**Finding the pressure that gives W3MoO12 (Cm) a chosen lattice parameter c**

I want to find the pressure at which W3MoO12 (Cm) has a lattice parameter c of 3.8779 Å, within 0.0030 Å. For this I use CHGNet 0.3.0 in the chgnet package. For this question I work with the settings 0, 2.5, 5 and 10 GPa only, because those are the ones at which a run can be done.

The first run, at 0 GPa, gives 3.8977 Å. So far the result is too high, and I know that pressure usually shortens the lattice parameters. That points me to 5 GPa. It gives 3.8614 Å. Drawing a straight line through the last two results, I expect the target near 2.7 GPa. I take the closest available setting, 2.5 GPa, and get 3.8793 Å. That is within the tolerance, so I stop here.